**Finding the share of Cu replaced by Ag that gives Cu2O (Pn-3m) a chosen lattice parameter a**

For Cu2O (Pn-3m), the share of Cu replaced by Ag is sought at which the lattice parameter a comes to 4.711 Å (within 0.030 Å). The runs use MACE-MPA-0 in MACE. Only the settings 0, 25, 75 and 100 % are available for runs.

First run: 0 %, giving 4.292 Å.
An extreme setting was tried first, and its value is too low. The search therefore moves to the remaining side, starting with 75 %, which yields 4.720 Å.
This lies within the tolerance of the target, so no further run is needed. Total: two runs.